Screening crystals that contain mercury for a wanted effective electron mass

Among 10 crystals that contain mercury, one with an effective electron mass of 0.38 mₑ (tolerance 0.03 mₑ) is sought. Each candidate is calculated in turn with PBEsol in VASP. From earlier calculations, the candidates have the following band gaps.

| candidate | band gap (eV) |
|---|---|
| MgCd2HgTe4 (Cm) | 0.644 |
| Mg6Zn4CdHgO12 (P1) | 1.101 |
| Cd2HgC3N6 (C2/m) | 1.296 |
| Hg3Pb2SeS4 (Imm2) | 0.530 |
| Ca2HgC3N6 (C2/m) | 1.597 |
| MgCd4HgSeS5 (Cm) | 0.933 |
| Mg2BeCd2HgSe6 (Pm) | 1.019 |
| Cs2HgS2 (Pbam) | 2.229 |
| MgHgSi2S5O (P1) | 0.739 |
| HgPb4SeS4 (Cm) | 0.425 |

In earlier results for crystals that contain mercury, band gaps and effective electron masses mostly rise together, a larger band gap going with a larger effective electron mass. This guides the choice.

1. First: MgCd4HgSeS5, giving 0.11 mₑ.
2. Too low, hence Cd2HgC3N6, with band gap 1.296 eV, which is larger. It gives 0.79 mₑ.
3. Linear estimate from the last two results: band gap about 1.077 eV. Closest remaining: Mg6Zn4CdHgO12 at 1.101 eV, result 0.24 mₑ.

No remaining candidate lies in the required band gap window of 1.101 eV to 1.296 eV, which follows from the results and the rule that guided the search. The search therefore stops here, after three runs. Closest was Mg6Zn4CdHgO12, at 0.24 mₑ.